For WSe2 (P6_3/mmc), I want the pressure that puts the mean nearest-neighbour distance at 2.521 Å, within 0.001 Å. The runs use LDA in SIESTA 5.4.2. My calculations cover 0, 2, 4 and 6 GPa and nothing else.

The run at 0 GPa comes first and gives 2.535 Å. Because pressure usually brings the atoms closer together and the current value is too high, the next setting to try is 2 GPa. It gives 2.528 Å.

A linear estimate gives about 4.0 GPa. The nearest setting to that is 4 GPa, where the result is 2.521 Å. With this, the search is done. The result is within the tolerance, and it took three runs.